## Which strain along [11-20] under uniaxial stress gives the wanted volume per atom for Mo2TeSeS2 (P3m1)

For Mo2TeSeS2 (P3m1), I need the strain along [11-20] under uniaxial stress that brings the volume per atom to 20.129 Å³, within 0.010 Å³. The runs use rev-vdW-DF2 in VASP. Runs are possible at -1, -0.5, 0, +0.5 and +1 % only.

At −0.5 % the result is 20.037 Å³.

The value so far is too low. Since stretching a crystal usually gives it more volume, I moved to +0.5 %, which gave 20.156 Å³.

The target lies between the results at −0.5 % and +0.5 %, so I try 0 %. It gives 20.096 Å³.

Neither 0 % nor +0.5 % is within the tolerance, although the target falls between their results. Closest: +0.5 %, giving 20.156 Å³. Linear interpolation puts 20.129 Å³ at about +0.28 %.